Among 12 zinc-doped crystals, we seek one whose substitution energy is 0.648 eV, to within 0.100 eV. Runs in MACE 0.3.16 with MACE-MPA-0 give the substitution energy candidate by candidate.

From earlier calculations, the candidates have the following distances to the site's neighbours:

```json
[
  {"candidate": "Al2GaN3", "crystal structure": "P3m1", "defect": "Zn-doped, cell of 48 atoms", "mean distance to neighbours (Å)": 2.02},
  {"candidate": "TaC", "crystal structure": "rock salt", "defect": "Zn-doped, cell of 54 atoms", "mean distance to neighbours (Å)": 2.26},
  {"candidate": "Al2GaInSb4", "crystal structure": "Cm", "defect": "Zn-doped, cell of 32 atoms", "mean distance to neighbours (Å)": 2.69},
  {"candidate": "Al2In5Sb3As4", "crystal structure": "R3m", "defect": "Zn-doped, cell of 42 atoms", "mean distance to neighbours (Å)": 2.67},
  {"candidate": "GaInSbAs", "crystal structure": "Pmm2", "defect": "Zn-doped, cell of 32 atoms", "mean distance to neighbours (Å)": 2.59},
  {"candidate": "AlAg6Bi", "crystal structure": "Pmm2", "defect": "Zn-doped, cell of 32 atoms", "mean distance to neighbours (Å)": 2.96},
  {"candidate": "W4Si7Ge", "crystal structure": "Amm2", "defect": "Zn-doped, cell of 36 atoms", "mean distance to neighbours (Å)": 2.66},
  {"candidate": "TiTaAl4", "crystal structure": "Amm2", "defect": "Zn-doped, cell of 36 atoms", "mean distance to neighbours (Å)": 2.83},
  {"candidate": "Al2Ga3InP6", "crystal structure": "Pmm2", "defect": "Zn-doped, cell of 24 atoms", "mean distance to neighbours (Å)": 2.39},
  {"candidate": "Ni3Pt2", "crystal structure": "C2/m", "defect": "Zn-doped, cell of 30 atoms", "mean distance to neighbours (Å)": 2.66},
  {"candidate": "GaInO3", "crystal structure": "R-3", "defect": "Zn-doped, cell of 40 atoms", "mean distance to neighbours (Å)": 2.14},
  {"candidate": "Fe2As", "crystal structure": "P4/nmm", "defect": "Zn-doped, cell of 24 atoms", "mean distance to neighbours (Å)": 2.58}
]
```

Among zinc-doped crystals, earlier results show that a larger distance to the site's neighbours mostly goes with a lower substitution energy. This guides the choice.

1. The candidate Zn-doped Al2GaN3 goes first and gives 3.311 eV.
2. That is too high, so the next candidate has a larger distance to the site's neighbours: Zn-doped GaInSbAs, at 2.59 Å. It gives 0.080 eV.
3. A linear estimate points to a distance to the site's neighbours of roughly 2.49 Å. The closest remaining candidate is Zn-doped Fe2As, with 2.58 Å. It yields 0.667 eV.

The result matches the target of 0.648 eV within the tolerance. This is the crystal the search looks for.